**Searching crystals of four elements for a given effective electron mass**

The question here is which of 10 crystals of four elements has an effective electron mass of 0.884 mₑ, within 0.030 mₑ. We calculate the effective electron mass one candidate at a time with PBE in Quantum ESPRESSO 7.5.

Earlier calculations give us the minimum direct gap of every candidate, as listed here:

| candidate | structure | minimum direct gap (eV) |
|---|---|---|
| La2LuYO6 | Cm | 4.1 |
| NaLaTi2O6 | Amm2 | 2.5 |
| CaYGaO4 | I4mm | 4.3 |
| NaLiNb2Se6 | R3 | 0.7 |
| MgZn2Cd3O6 | Cm | 0.4 |
| SrHgPbSe3 | P-6 | 0.9 |
| Al2GaSbN2 | P2_1 | 1.1 |
| GaBSbP | R3m | 1.1 |
| Zr2HfTiO8 | C222 | 3.0 |
| InBSbP | R3m | 0.5 |

To choose the next candidate, we lean on earlier results for crystals of four elements, which show that those with a larger minimum direct gap mostly have a larger effective electron mass. We begin with MgZn2Cd3O6. The calculation gives 0.113 mₑ. As the result falls short of the target, La2LuYO6, with a larger minimum direct gap of 4.1 eV, is calculated next and gives 1.192 mₑ. The linear estimate from the last two results is a minimum direct gap of about 3.0 eV. We take Zr2HfTiO8 (3.0 eV), the closest one left, and get 0.920 mₑ. If we draw a straight line through the last two points, the target sits near a minimum direct gap of 2.9 eV. The nearest remaining candidate is NaLaTi2O6, at 2.5 eV, which gives 0.882 mₑ. That matches the target of 0.884 mₑ, and we can stop after four runs.